We calculate the density of Mo4Te5S3 (Cm) with r2SCAN+rVV10 in the unnamed plane-wave code at several values of the strain along [010] under uniaxial stress until it equals 6.845 g/cm³ within 0.007 g/cm³. The available settings are -3.6, -2.4, -1.2 and 0 %, and no others.

First, at -1.2 %, the result is 6.747 g/cm³.
Value too low. Since stretching a crystal usually lowers its density, next: -3.6 %, giving 6.847 g/cm³.
The result is close enough to 6.845 g/cm³, so the search is complete after two runs.
By interpolation, exactly 6.845 g/cm³ corresponds to about -3.55 %.